Objective: the pressure at which TaVSe5 (Pm) has a volume per atom of 24.865 Å³, to within 0.200 Å³. Method: PBEsol as implemented in VASP. Calculations are available only at the following settings: 0, 1, 2 and 3 GPa.

The first setting, 3 GPa, yields 23.881 Å³. The result so far is too low. Given that pressure lowers the volume per atom, 1 GPa is chosen next and yields 25.885 Å³. The linear estimate is 2.0 GPa. The nearest setting, 2 GPa, is calculated next and gives 24.937 Å³. This agrees with the target within the tolerance. The search ends after three runs.